# Finding the biaxial strain in the (001) plane that gives KCr2FeO8 (C2/m) the wanted in-plane stress

I want to find the biaxial strain in the (001) plane at which KCr2FeO8 (C2/m) has an in-plane stress of -1.07 GPa, to within 0.10 GPa. The runs use SevenNet-l3i5 in SevenNet 0.13.0. The setup allows runs at -2, -1, +1 and +2 %, with no settings in between or beyond these.

Starting at +1 %, the calculation gives 0.75 GPa. The value so far is too high. Since more stretching needs more tensile stress, the next run moves to -1 %, which gives -0.73 GPa. Closer, but not there yet. I continue to -2 % and get -1.38 GPa. No setting reaches the target of -1.07 GPa within the tolerance. The neighbouring settings -2 % and -1 % give results on either side of it, but neither is close enough. The closest is -2 %, with -1.38 GPa. A straight line between the two results reaches the target at about -1.5 %.

The runs described so far are listed below in the order in which they were done.

```
strain (%)  in-plane stress (GPa)
1                            0.75
-1                          -0.73
-2                          -1.38
```